Using the unnamed code with PBEsol, we search for the strain along [0001] under uniaxial stress that brings the static permittivity of MgZnO2 (R-3m) to 16.2 within 0.1. No setting other than -2, -1, 0, +1 and +2 % can be sampled.

The first run, at 0 %, gives 17.0. Too high, but a single point leaves the direction open, so a second run follows at −1 %. It yields 16.6. Drawing a straight line through the last two results points to about −2.0 %. The run at −2 %, closest to this, gives 16.2. With 16.2 at −2 %, the target is reached. In total, three runs were needed.

The runs, in the order carried out, are collected in the following table.

```
strain (%)  static relative permittivity
0                                   17.0
−1                                  16.6
−2                                  16.2
```